Which of 11 point defects in crystals that contain copper has a defect formation energy of −4.631 eV, within 0.200 eV? We calculate the defect formation energy with LDA in CP2K 2026.2, one candidate at a time. The table below lists the outward shift of the neighbours for every candidate, taken from earlier calculations.

| candidate | crystal structure | defect | mean outward shift of neighbours (Å) |
|---|---|---|---|
| CuBiSCl2 | Cmcm | Bi-on-S antisite, cell of 30 atoms | 0.3 |
| GaCuSe2 | I-42d | Ga-on-Cu antisite, cell of 32 atoms | 0.1 |
| Cu2ZnSnS4 | I-4 | Cu vacancy (site 2 of 2), cell of 31 atoms | −0.1 |
| CdCu3S4 | P3m1 | Cu vacancy (site 2 of 3), cell of 31 atoms | 0.0 |
| Cu3Sn | P6_3/mmc | Cu vacancy, cell of 23 atoms | 0.0 |
| In2Cu2SeS3 | C2 | Se-on-S antisite (site 2 of 2), cell of 32 atoms | 0.1 |
| CaCuP | P6_3/mmc | Cu-on-P antisite, cell of 24 atoms | 0.1 |
| CuP2 | P2_1/c | Cu-on-P antisite (5-fold site), cell of 24 atoms | 0.1 |
| Mg3CuO4 | Pm-3m | O vacancy (next to 6 Mg), cell of 31 atoms | 0.0 |
| AlInCu2O4 | P-3m1 | Al-on-In antisite, cell of 32 atoms | −0.2 |
| CuI | zinc blende | Cu vacancy, cell of 31 atoms | −0.1 |

Earlier results give us a rule of thumb for point defects in crystals that contain copper. When the outward shift of the neighbours is larger, the defect formation energy is mostly higher too. This guides which candidate we try.

1. We begin with the Bi-on-S antisite in CuBiSCl2 and get 2.131 eV.
2. We are above the target. So we look for a smaller outward shift of the neighbours. The Cu vacancy in CdCu3S4, at 0.0 Å, gives 2.096 eV.
3. This is too high, so we go to a crystal with a smaller outward shift of the neighbours. That is the Al-on-In antisite in AlInCu2O4, with −0.2 Å. Its result is −4.574 eV.

The search is over after three runs: this crystal is the one we were looking for.